The aim was to find which of 9 crystals of space group R32 that contain oxygen had a lattice parameter a of 6.188 Å, within 0.020 Å. The lattice parameter a was calculated for one candidate at a time with PET-MAD-S 1.6+D3(BJ) in UPET 0.3.1.

For all candidates, the mean atomic mass was known beforehand:

```
candidate  mean atomic mass (u)
LaYAl2O6                  37.78
ScInO3                    41.55
KLiTa2O6                  50.39
CdSnO3                    55.82
GaInO3                    46.51
Sc2TiPbO6                 44.10
LuYAl2O6                  41.38
BaZr3O6                   50.70
BaLa2TiO6                 55.90
```

For crystals of space group R32 that contain oxygen, earlier results indicated that the lattice parameter a was mostly larger when the mean atomic mass was higher. Candidates were picked on that basis.

The first candidate was CdSnO3, with a calculated lattice parameter a of 5.554 Å. Too low. A higher mean atomic mass was sought, and BaLa2TiO6, at 55.90 u, gave 6.184 Å. It matched 6.188 Å within the tolerance, which identified it as the crystal looked for. The search took two runs.